To find the strain along [110] under uniaxial stress giving SiGe (I-4m2) a volume per atom of 21.64 Å³ (tolerance 0.02 Å³), a series of PBEsol calculations was carried out in GPAW. Results can only be obtained for 0, +1, +2 and +3 %.

The first run, at 0 %, gives 21.45 Å³. At this stage the result is too low. It is known that stretching a crystal usually gives it more volume, so the search moved to +2 %, which gave 21.65 Å³. This meets the target within the tolerance, so the search is complete after two runs.